At which biaxial strain in the (0001) plane does the maximum zone-centre phonon frequency without LO shift of MgZnHgS3 (P3m1) reach 363.7 cm⁻¹, within 0.7 cm⁻¹? Calculations with PBEsol in VASP answer this. No setting other than -2.4, -1.6, -0.8 and 0 % can be run.

First result: 367.6 cm⁻¹, at −0.8 %.

This exceeds the target, but a single run cannot show the direction. At −1.6 %, the second run yields 372.2 cm⁻¹.

A straight line through the last two runs reaches the target near −0.12 %. The nearest available setting, 0 %, gives 363.3 cm⁻¹.

With 363.3 cm⁻¹ at 0 %, the target of 363.7 cm⁻¹ is met after three runs.